At what biaxial strain in the (11-20) plane does Fe2Ni (CdI2 type) attain a mean nearest-neighbour distance of 2.3909 Å, to within 0.0040 Å? Calculations with PET-OMat-S in UPET are used to answer this. Within this study, a crystal can be evaluated at -3, -2, -1 and 0 % only.

At 0 %, the initial calculation yields 2.4433 Å. So far the value is too high. It is known that stretching a crystal usually moves its atoms apart. The search therefore moves to −2 %, and the result is 2.3933 Å. With this result inside the tolerance, the search is complete after two runs.